**A worked search: matching a target effective hole mass among crystals of four elements**

Using PBEsol in Quantum ESPRESSO 7.5, we calculate the effective hole mass of one candidate at a time, looking among 12 crystals of four elements for one that gives 0.99 mₑ within 0.07 mₑ. The following table collects the band gap of each candidate from earlier calculations.

```
candidate   structure  band gap (eV)
Rb2KAsF6        Fm-3m          4.506
Li2AgPSe4       I-42m          1.218
BaTiAl2O6         R32          1.603
Al2GaAsP2        Imm2          1.330
TaVP2O10         Amm2          1.895
Zn5TeSeS3        C222          1.286
Mg3TeSeS         P3m1          1.348
GaCuSi2O6        C2/c          2.075
KYTi2O6          Amm2          2.164
Al2GaAs2P        Imm2          1.331
Zn2BeSe2S        Imm2          2.008
Zr2TiPb3O9         Pm          2.507
```

Earlier results tell us something helpful about crystals of four elements: those with a larger band gap mostly have a larger effective hole mass. We let this guide the search. To begin, we take Mg3TeSeS, which gives 0.45 mₑ. Since the value falls short, we look for a larger band gap. BaTiAl2O6 has 1.603 eV, and its result is 0.99 mₑ. This crystal matches the target closely enough, and the search is complete.